# Determination of the biaxial strain in the (0001) plane that gave Ti5Sn3 (P6_3/mcm) the wanted strain normal to the plane

At which biaxial strain in the (0001) plane does the strain normal to the plane of Ti5Sn3 (P6_3/mcm) come to −1.3 %, within 0.1 %? PET-OMat-S calculations in UPET 0.3.1 were used to find out. The available runs covered -2.4, -1.2, +1.2 and +2.4 %, and nothing in between or beyond.

A first calculation at −2.4 % returned 1.2 %. The last result was too high. The next setting, −1.2 %, was chosen on the side indicated by the fact that a crystal that is stretched in a plane usually gets thinner across it. It gave 0.6 %. By linear estimate from the two latest runs, the target lay near +2.6 %. The next run used +2.4 % and gave −1.3 %. The result met the target of −1.3 % within the tolerance, so no further runs were made.